Which shear strain between [001] and [100] gives Si7Ge8Sn (P-4m2) a mean nearest-neighbour distance of 2.4249 Å, allowing 0.0010 Å? The answer comes from calculations with PBEsol, run in GPAW. Runs can only be done at 0, +1.5, +3 and +4.5 %. Nothing in between is available.

The first run, at +4.5 %, gives 2.4044 Å. Run 1 was at an end of the available range. The value was too low. The search continues on the one remaining side. Setting +1.5 % gives 2.4177 Å.

A straight line through the last two runs reaches the target at about −0.1 %. The nearest available setting is 0 %, which gives 2.4243 Å. This meets the tolerance, which ends the search after three runs.